**Search among crystals that contain nitrogen for a given minimum direct gap**

The aim was to find which of 9 crystals that contain nitrogen had a minimum direct gap of 3.93 eV, within 0.07 eV. The minimum direct gap was calculated with PBE0@PBE in GPAW, one candidate at a time. Before these calculations, all structures had been relaxed using PBEsol. For all candidates, the mean atomic mass had been known in advance:

```
candidate  structure  mean atomic mass (u)
MgZrAl4N6         Cm                 25.62
Si5GeN8         R-3m                 23.22
Ca3SbN         Pm-3m                 51.20
Al2InBN4       P-42m                 29.45
ZnSiN2          P3m1                 30.37
Zr3N4          I-43d                 47.10
CsReN2F2        C2/c                 64.19
Hf3Ge3N8          Pm                 61.82
AlGa4BN6        P3m1                 33.39
```

In earlier results for crystals that contain nitrogen, those with a higher mean atomic mass had mostly shown a smaller minimum direct gap. The candidates were selected on this basis.

CsReN2F2 was calculated first and gave 2.65 eV. Since the value was below the target, the search moved to a lower mean atomic mass with Ca3SbN, at 51.20 u, which gave 1.98 eV. Ca3SbN did not follow the expected trend. Its result lay further from the target, showing that more than the mean atomic mass mattered, and the search continued from there. A result that low called for a lower mean atomic mass. The next candidate, Si5GeN8, with a mean atomic mass of 23.22 u, gave 4.46 eV. A linear estimate from the last two results placed the target near a mean atomic mass of 29.20 u. The closest remaining candidate was Al2InBN4, at 29.45 u, which gave 3.94 eV. The result matched the target of 3.93 eV within the tolerance, so this crystal was the one sought.